Among 12 crystals that contain yttrium, the aim was to find one with a band gap of 4.68 eV, within 0.20 eV. Each candidate was calculated separately with r2SCAN in the unnamed plane-wave code.

Before the search, the formation energy of each candidate was collected from earlier calculations:

```
candidate           formation energy (eV/atom)
YVO4 (I4_1/a)                          -3.2774
YTiGa (P4/nmm)                         -0.4934
YAlSi2O7 (C2)                          -3.2981
GdY3Sc4O12 (Pm)                        -3.8524
YAlO3 (R-3c)                           -3.6214
Y2S3 (Pbcn)                            -2.4071
La2YTi3O9 (P4/mmm)                     -3.4075
YGa2InN4 (Cm)                          -0.4831
Y2Sc6CN (Fm-3m)                        -0.3674
YV2InO8 (I-4)                          -2.7481
La4Y2O9 (R3)                           -3.7102
Y5ScAs3Te3 (Cm)                        -1.7281
```

Since earlier results for crystals that contain yttrium mostly paired a higher formation energy with a smaller band gap, this was used to decide which candidate to try. The search began with YV2InO8. Its band gap came out as 2.49 eV. Since the result was below the target, I moved to a lower formation energy and took GdY3Sc4O12 (-3.8524 eV/atom). This gave 4.73 eV. This identified the crystal that had been sought, so no more candidates were checked.